Search among crystals of space group Imm2 for a crystal with a prescribed Young's modulus

Calculations with UPET at the PET-MAD-S 1.6 level were carried out candidate by candidate to find which of 8 crystals of space group Imm2 has a Young's modulus of 72.4 GPa within 3.0 GPa. The following table collects the mean nearest-neighbour distances of the candidates, which are known from earlier calculations.

```
candidate    mean nearest-neighbour distance (Å)
Si5Ge2Sn2C                                2.3238
GaIn4As3P2                                2.5534
Ga3SbAs2                                  2.4875
Al3SbAs2                                  2.4972
SnPb2C3                                   2.2240
Al6InSb5As2                               2.6117
SiGe3Sn2                                  2.4879
B3SbAs2                                   2.0995
```

In earlier results for crystals of space group Imm2, crystals with a larger mean nearest-neighbour distance mostly had a lower Young's modulus, which guides the selection here.

A first calculation for Al3SbAs2 gives 87.9 GPa. Being too high, this led us to a candidate with a larger mean nearest-neighbour distance, namely GaIn4As3P2 (2.5534 Å), for which the calculation gives 76.5 GPa. On a linear estimate from the two most recent results, the target corresponds to a mean nearest-neighbour distance near 2.5736 Å. The closest remaining candidate is Al6InSb5As2, at 2.6117 Å. Its result is 73.2 GPa. As this value agrees with 72.4 GPa within the tolerance, this is the crystal sought, and the search ends here.